The volume per atom is to be 11.1 Å³, within 0.1 Å³, for one of 8 crystals of space group Fmm2 that contain nitrogen. Candidates are calculated singly with r2SCAN, using the unnamed code. The candidates are listed below with their mean atomic mass, which is known beforehand.

```
candidate    mean atomic mass (u)
Ta2V2CN3                       65
Nb4CN3                         53
CrW3C2N2                       82
Nb4C3N                         53
WMo3N4                         66
Ta2V2C3N                       64
Sc7AlN8                        28
YScAl2In4N8                    47
```

Earlier results for crystals of space group Fmm2 that contain nitrogen show that those with a higher mean atomic mass mostly have a smaller volume per atom. This guides the choice.

First, Ta2V2CN3: 9.9 Å³. The result is too low, so a crystal with a lower mean atomic mass comes next: YScAl2In4N8, with a mean atomic mass of 47 u. It gives 11.7 Å³. Above target, so the next candidate has a higher mean atomic mass. This is Nb4CN3, at 53 u, giving 11.0 Å³. That matches the target within the tolerance, and the search is complete after three runs.